**Picking from crystals that contain nitrogen by minimum direct gap**

Goal: which of 12 crystals that contain nitrogen has a minimum direct gap of 0.609 eV, within 0.100 eV? Minimum direct gap calculated one candidate at a time, with LDA in GPAW. Relaxation was done separately, with PBEsol. Known mean atomic mass for each candidate:

| candidate | structure | mean atomic mass (u) |
|---|---|---|
| CdCN2 | I-42d | 38 |
| Sc2AlN3 | Immm | 26 |
| KLi3H8N4 | I-4 | 8 |
| AlGa2BN4 | Pm | 29 |
| GaInN2 | R-3m | 53 |
| AlGa4BN6 | Cm | 33 |
| ZnCdC4S4N4 | I-4 | 29 |
| Sn3N4 | Fd-3m | 59 |
| YScInN3 | I4mm | 48 |
| TaNbN2 | Imm2 | 75 |
| Sc2InN3 | I4/mmm | 41 |
| Sc5In2N7 | C2/m | 39 |

For crystals that contain nitrogen, a higher mean atomic mass mostly goes with a smaller minimum direct gap. That is from earlier results. We use it to pick the next candidate.

ZnCdC4S4N4 first. Result: 3.525 eV. The value is too high. With a higher mean atomic mass of 75 u, TaNbN2 is next and gives 0.621 eV. Result for TaNbN2 is 0.621 eV, close enough to 0.609 eV. Search ends after two runs.